We are looking for a crystal among 15 crystals of three elements whose maximum zone-centre phonon frequency without LO shift is 345.69 cm⁻¹, to within 20.00 cm⁻¹. Each candidate is calculated with LAK in VASP, one after the other.

Below is the mean atomic mass of each candidate, which is available before any of the new calculations.

```
candidate	mean atomic mass (u)
SiGeSn2 (P3m1)	84.5
Sc2AlN3 (P-3m1)	26.5
Al2SbAs (R3m)	62.7
HfSiC2 (P-4m2)	57.6
GaBP2 (P-4m2)	35.6
Ca3SbAs (Pmm2)	63.4
ScInO3 (P3m1)	41.6
KNbO3 (cubic perovskite)	36.0
BaHF (half-Heusler)	52.4
HfNiSi (half-Heusler)	88.4
Al2SbP (R3m)	51.7
CaCdO2 (P4/mmm)	46.1
SrTiO3 (cubic perovskite)	36.7
AlIn2N3 (P-3m1)	49.8
SnSiO4 (F-43m)	35.1
```

Among crystals of three elements, a higher mean atomic mass has mostly gone together with a lower maximum zone-centre phonon frequency without LO shift in earlier results. That trend helps decide which candidate to try next. For the first candidate, CaCdO2, the result is 413.06 cm⁻¹. The target lies lower, so we went to a crystal with a higher mean atomic mass: Al2SbP, at 51.7 u, which gives 422.85 cm⁻¹. Here the rule of thumb fails. Al2SbP moves away from the target, so more than the mean atomic mass matters. Since the value is too high, we picked HfSiC2, which has a higher mean atomic mass of 57.6 u. The result is 771.35 cm⁻¹. The result for HfSiC2 moved away from the target, against the rule of thumb, so the mean atomic mass is not all that counts. Since the value is too high, we picked HfNiSi, which has a higher mean atomic mass of 88.4 u. The result is 303.97 cm⁻¹. A straight line through the last two results puts the target at a mean atomic mass of about 85.7 u. Of the remaining candidates, SiGeSn2 (84.5 u) comes nearest, and it gives 336.40 cm⁻¹. The result lies close enough to 345.69 cm⁻¹, which makes this crystal the one we wanted. The search ended after five runs.